The aim was to find the biaxial strain in the (001) plane for which Mg4ZnO5 (I4/m) has a strain normal to the plane of -1.371 %, to a tolerance of 0.200 %. Calculations were carried out with PET-OMAD-S in UPET. Runs are available at -2, -1, +1 and +2 % and at no other settings.

An initial calculation at -1 % returned 0.794 %.

The current result was too high, and given that a crystal that is stretched in a plane usually gets thinner across it, the appropriate next setting was +1 %. This run returned -0.733 %.

A straight line through the last two points reaches the target at about +1.8 %. The nearest available setting is +2 %, which gave -1.396 %.

With this value inside the tolerance, the search was concluded.

The runs set out above are listed again below, in the order in which they were completed.

```
strain (%),normal strain (%)
-1,0.794
1,-0.733
2,-1.396
```